We want the pressure at which AlB2N3 (Fmm2) has a lattice parameter a of 6.25 Å, with a tolerance of 0.02 Å. Each run is an rVV10 calculation in Quantum ESPRESSO. Runs can be done at 0, 1, 2 and 3 GPa, and at no other setting.

The first setting tried is 3 GPa, which gives 6.13 Å. The next run uses 2 GPa and gives 6.24 Å. This choice follows from two facts: the value so far is too low, and pressure usually shortens the lattice parameters. The value is close enough to the target of 6.25 Å, so no further run is needed.